Mean nearest-neighbour distance across crystals of four elements

Goal: find, among 10 crystals of four elements, a crystal whose mean nearest-neighbour distance is 2.26 Å within 0.03 Å. Calculations use PBEsol in Quantum ESPRESSO 7.5, one candidate at a time. Below, each candidate with its mean atomic mass, which is known beforehand.

| candidate | structure | mean atomic mass (u) |
|---|---|---|
| ZrHf2TiSi4 | Pmm2 | 76 |
| ScGaCu2O4 | Imm2 | 38 |
| BaSrTiO4 | I4mm | 48 |
| Y2GaInN4 | P4/mmm | 52 |
| LiInPtPb | F-43m | 131 |
| ZrTi2MoSi4 | Pmmm | 49 |
| FeCu2GeS4 | I-42m | 48 |
| MnNiAs2O6 | R3m | 36 |
| NaLiFe2F6 | Amm2 | 26 |
| Sr4TiRuO8 | Cmmm | 45 |

For crystals of four elements, past results show a higher mean atomic mass usually together with a larger mean nearest-neighbour distance. Candidates are picked accordingly.

A first calculation on MnNiAs2O6 returns 1.88 Å.

Since this falls short, a candidate with a higher mean atomic mass is chosen: Y2GaInN4 (52 u), which returns 2.26 Å.

Close enough to 2.26 Å. This crystal is the one, found after two runs.